**Target volume per atom of ZrTiO4 (Cm): scan over biaxial strain in the (010) plane**

This search looked for the biaxial strain in the (010) plane at which ZrTiO4 (Cm) had a volume per atom of 13.476 Å³, within 0.040 Å³. All runs used rigid-ion Morse in LAMMPS. The available settings were -2.4, -1.2, 0, +1.2 and +2.4 %, and no runs were made at other values.

The first run, at -2.4 %, gave 13.223 Å³.

The next setting followed from physics: stretching a crystal usually gives it more volume. As the value was too low, we ran -1.2 %, which gave 13.449 Å³.

The value fell within the tolerance around the target of 13.476 Å³, which ended the search.